**Adjustment of strain along [11-20] under uniaxial stress to reach a specified volume per atom for Si5Ge (P3m1)**

This search addresses the strain along [11-20] under uniaxial stress at which Si5Ge (P3m1) attains a volume per atom of 20.487 Å³ (tolerance 0.030 Å³), using VASP 6.6.1 at the r2SCAN level. The search was confined to the discrete settings -2.4, -1.2, 0, +1.2 and +2.4 %.

The first run, at +2.4 %, gives 20.813 Å³. 0 % was tried next, because the value so far was too high and stretching a crystal usually gives it more volume. It gave 20.496 Å³. With this value, the target of 20.487 Å³ is reached within the tolerance after two runs, and the search was stopped.